Aim: find which of 8 crystals that contain arsenic has a minimum direct gap of 0.834 eV, within 0.060 eV. The minimum direct gap is calculated with PBEsol in VASP 6.6.1, one candidate at a time. Known mean atomic mass of the candidates:

```
candidate            mean atomic mass (u)
Al2In3As2P3 (Imm2)                   64.1
Ga8AsP7 (Cm)                         53.1
BaBiAsO6 (P312)                      57.5
Al5As4P (R3m)                        46.6
In5AsP4 (Cm)                         77.3
Al3As3N8 (Pm)                        29.8
Al3Ga2SbAs4 (I-4m2)                  64.2
AlGa2In2As5 (I-4m2)                  77.1
```

Guide for the search: in earlier results for crystals that contain arsenic, the minimum direct gap is mostly smaller where the mean atomic mass is higher.

1. The search starts with Al5As4P. Result: 1.974 eV.
2. The last result is too high, so the search moves to a higher mean atomic mass. AlGa2In2As5 (77.1 u) gives 0.245 eV.
3. A straight line through the last two results puts the target at a mean atomic mass of about 66.7 u. Of the candidates left, Al3Ga2SbAs4 comes nearest with 64.2 u, and it gives 0.840 eV.

This crystal is the one sought. The search ends.